Adjusting the biaxial strain in the (100) plane to set the maximum zone-centre phonon frequency without LO shift of TiSi (Cmmm)

For TiSi (Cmmm), we searched for the biaxial strain in the (100) plane yielding a maximum zone-centre phonon frequency without LO shift of 372 cm⁻¹ within 1 cm⁻¹, with each run calculated at the PET-OMAD-S level in UPET. Runs can be carried out only at -0.5, 0, +0.5 and +1 %, with no intermediate settings.

A first calculation at +1 % gives a value of 360 cm⁻¹. With the first run placed at one end of the range of settings and its result too low, all remaining candidates lie on a single side. Among them, 0 % comes next, and it gives 369 cm⁻¹. A straight line through the last two runs reaches the target at about -0.33 %. The nearest available setting is -0.5 %, which gives 372 cm⁻¹. With this result inside the tolerance, the search stops, having taken three runs in total.